### A screen of crystals of two elements by Young's modulus

We looked for a crystal among 9 crystals of two elements whose Young's modulus is 198 GPa, with a tolerance of 10 GPa. Each candidate was calculated in turn with PBE in Quantum ESPRESSO. From earlier calculations we already know the mean nearest-neighbour distance for every candidate. These values are shown here:

| candidate | structure | mean nearest-neighbour distance (Å) |
|---|---|---|
| CaHg | CsCl type | 3.29 |
| Li3Sb | Fm-3m | 2.83 |
| CrSi2 | P6_422 | 2.47 |
| AgPt | P4/mmm | 2.79 |
| AgPt3 | Cu3Au type | 2.83 |
| WPb2 | P6_422 | 2.99 |
| SiO2 | I4_1/amd | 1.77 |
| CuPd3 | Cu3Au type | 2.74 |
| CaPd2 | cubic Laves | 2.90 |

Among crystals of two elements, earlier results show that a lower Young's modulus is mostly found where the mean nearest-neighbour distance is larger. This guided our choice.

The first candidate is WPb2, and its Young's modulus comes out as 82 GPa. The result is too low. CuPd3, with a mean nearest-neighbour distance of 2.74 Å, is a candidate with a smaller mean nearest-neighbour distance, and it gives 142 GPa. Drawing a straight line through the two latest results, we expect the target near a mean nearest-neighbour distance of 2.51 Å. The closest remaining candidate is CrSi2 at 2.47 Å, which gives 372 GPa. In the end the search came up empty. To hit 198 GPa, we would need a crystal whose mean nearest-neighbour distance is between 2.47 Å and 2.74 Å, going by the trend in our results and the rule we followed. There is no untried candidate in that range, so we stopped after three runs. The closest value we saw was 142 GPa, for CuPd3.